**Selecting, from crystals that contain nickel, a crystal of given shear modulus**

Calculations with PET-OMat-S in UPET are used to find, among 12 crystals that contain nickel, a crystal with a shear modulus of 33.8 GPa, within 2.0 GPa. The candidates are treated one at a time.

Values of the volume per atom, obtained in earlier calculations, are available for all candidates and are given below.

```
candidate       structure  volume per atom (Å³)
CoNiW2               Pmmm                  13.3
BaNi3O4              Cmmm                  15.0
Fe2Co3Ni3            Fmmm                  11.0
Mn4Al4Co3NiSi4      P-43m                  11.2
MnFe2Ni              P4mm                  10.8
Fe2CoNiPd2           Amm2                  12.8
Co10NiIr             P3m1                  11.3
NiCu2Ir              P3m1                  12.5
NiRuSi2              P2_1                  12.3
NiAg3               P-6m2                  16.0
Ni3Pt3Si2Ge           P-6                  13.2
Co4NiSi10            C2/m                  12.8
```

The choice of candidates draws on earlier results for crystals that contain nickel, which indicate that a larger volume per atom mostly goes together with a lower shear modulus. For Fe2Co3Ni3, the first crystal considered, the shear modulus comes out as 89.5 GPa. To lower the result, a candidate with a larger volume per atom is selected, namely BaNi3O4 (15.0 Å³). It yields 42.2 GPa. Linear estimation from the two latest results indicates a volume per atom of about 15.7 Å³. Of those remaining, NiAg3 (16.0 Å³) is the nearest, and it gives 33.4 GPa. As this value is within the tolerance of the target, the search is concluded, and this crystal is the one sought.